### Step by step: choosing the strain along [100] under uniaxial stress for a wanted volume per atom in Mg2ZnCdTe4 (P-42m)

In this example, the question is at which strain along [100] under uniaxial stress the volume per atom of Mg2ZnCdTe4 (P-42m) reaches 32.10 Å³, within 0.01 Å³. To answer it, we run calculations with PBEsol in VASP 6.6.1. Before you choose, check which settings are available. The calculations exist only for -1, 0, +1 and +2 %.

At 0 %, the first run comes out at 32.17 Å³. So far the value is too high. Since stretching a crystal usually gives it more volume, the next setting should lie on the side this points to, so we try −1 %. It gives 32.10 Å³. This result is close enough to the target of 32.10 Å³, and the search stops here after two runs.